# Searching among crystals that contain indium for a particular formation energy

Among 11 crystals that contain indium, I looked for a formation energy of -0.5513 eV/atom to within 0.0300 eV/atom, calculating one candidate at a time with LDA in CP2K 2026.2. I started from earlier calculations, which provide the mean nearest-neighbour distance of every candidate, as listed below.

| candidate | mean nearest-neighbour distance (Å) |
|---|---|
| Al2GaInSb4 (P-4m2) | 2.659 |
| AlIn4Sb4As (R-3m) | 2.881 |
| GaIn2As3 (P3m1) | 2.525 |
| YInN2 (P4/mmm) | 2.367 |
| Ti3InC (Pm-3m) | 2.254 |
| GaInN2 (P-4m2) | 2.005 |
| InAs (wurtzite) | 2.616 |
| AlGaIn4As2P4 (C222) | 2.467 |
| Na2In3AgS6 (C2/m) | 2.636 |
| In4BSb4As (R-3m) | 2.790 |
| AlGa4In3P8 (Pm) | 2.373 |

For crystals that contain indium, earlier results show a clear tendency: a larger mean nearest-neighbour distance mostly comes with a higher formation energy. I let this guide the choice.

I began with YInN2 and got -1.0572 eV/atom. The value is too low, so the next candidate has a larger mean nearest-neighbour distance: In4BSb4As, at 2.790 Å, giving 0.2360 eV/atom. Drawing a straight line through the last two results, I expect the target near a mean nearest-neighbour distance of 2.532 Å. The closest candidate left is GaIn2As3, at 2.525 Å, which gives -0.2250 eV/atom. A linear estimate points to a mean nearest-neighbour distance of roughly 2.337 Å. Among the remaining crystals, AlGa4In3P8 is closest at 2.373 Å, and its result is -0.3395 eV/atom. After four runs, the search ends without a match. Going by the results so far and the rule I used to steer the search, the crystal I was after should have a mean nearest-neighbour distance between 2.367 Å and 2.373 Å. Yet none of the candidates I had not tried falls in that range. The closest I came was AlGa4In3P8, at -0.3395 eV/atom.